### Finding the right biaxial strain in the (001) plane for a chosen Drude plasma energy in LaIrSi3 (I4mm)

We look for the biaxial strain in the (001) plane that gives LaIrSi3 (I4mm) a Drude plasma energy of 3.946 eV, within 0.004 eV. Each run is a PBEsol calculation in the unnamed code. Runs were possible at a fixed set of settings only. These were -2, -1, 0, +1 and +2 %.

At 0 %, the calculation gives 3.966 eV.

That is too high. One run does not show which way to go, so we try +1 %. It gives 3.998 eV.

A linear estimate puts the target at roughly -0.6 %. We try -1 %, the nearest setting, and get 3.945 eV.

That is within the tolerance, and the search ends.